## The biaxial strain in the plane normal to [001] at which GaSe (P6_3/mmc) reaches a given volume per atom

For GaSe (P6_3/mmc), the question is which biaxial strain in the plane normal to [001] brings the volume per atom to 26.16 Å³, within 0.02 Å³. Runs with r2SCAN+rVV10 in the unnamed code settle it. We are restricted to the settings -0.88, 0, +1.48, +4.43 and +4.59 %, since these are the only ones for which calculations can be run.

We begin at 0 % and obtain 24.57 Å³. It helps here to recall that stretching a crystal usually gives it more volume. The value obtained so far is too low, so the next run uses +1.48 %, on the side this indicates, and yields 25.10 Å³. The last two runs, joined by a straight line, point to roughly +4.44 %. At +4.43 %, the nearest available setting, the result is 26.12 Å³. Drawing a straight line through the last two results, we expect the target at about +4.55 %. The closest setting we can use is +4.59 %. It gives 26.17 Å³. This is close enough to the target, and no further run is needed.